**Reaching a set band gap in RbCl (rock salt) by changing the isotropic strain**

The question is at which isotropic strain the band gap of RbCl (rock salt) reaches 4.91 eV, within 0.01 eV. We answer it with PBE calculations in the unnamed plane-wave code. Only -5.71, -0.84, -0.58 and 0 % are possible settings for a run here.

Starting from 0 %, we obtain 4.84 eV. The first run used a setting at the end of the range. Its result was too low. Only settings on one side remain. The next run uses -0.58 %. It gives 4.89 eV. Drawing a line through the last two points puts the target near -0.81 %. We take -0.84 %, the closest option, and get 4.91 eV. That is inside the tolerance. No further runs are needed.